### Adjusting pressure to reach a given lattice parameter c in Na4IrRuO6 (C2)

Goal: a lattice parameter c of 5.5323 Å for Na4IrRuO6 (C2), within 0.0060 Å, set by pressure. All runs are PBEsol calculations in VASP. Runs are possible only at 0, 2, 4 and 6 GPa.

The search begins at 6 GPa, with a result of 5.4500 Å.

The current value is too low, and pressure usually shortens the lattice parameters. The search therefore moves to 2 GPa. The result there is 5.5310 Å. With this result inside the tolerance, the search ends. It took two runs.